Calculations with LDA in GPAW 26.7.0 were run on one candidate at a time to find which of 8 crystals of space group I-42m that contain phosphorus had a minimum direct gap of 0.589 eV, within 0.040 eV. The following values of formation energy, one per candidate, came from earlier calculations.

| candidate | formation energy (eV/atom) |
|---|---|
| In4AsP3 | -0.224 |
| Al3InP4 | -0.515 |
| Ga3InP4 | -0.340 |
| Al4AsP3 | -0.573 |
| Ga4As3P | -0.331 |
| InB3P4 | -0.110 |
| Al4As3P | -0.503 |
| In4SbP3 | -0.172 |

For crystals of space group I-42m that contain phosphorus, earlier results indicated that minimum direct gap mostly fell as formation energy rose, with a higher formation energy giving a smaller minimum direct gap. Candidates were chosen accordingly.

1. For the first candidate, Ga3InP4, the calculated minimum direct gap was 1.321 eV.
2. To bring the value down toward the target, InB3P4 was taken next for its higher formation energy of -0.110 eV/atom. The result was 0.572 eV.

This crystal was within the tolerance of the target, and the search ended after two runs.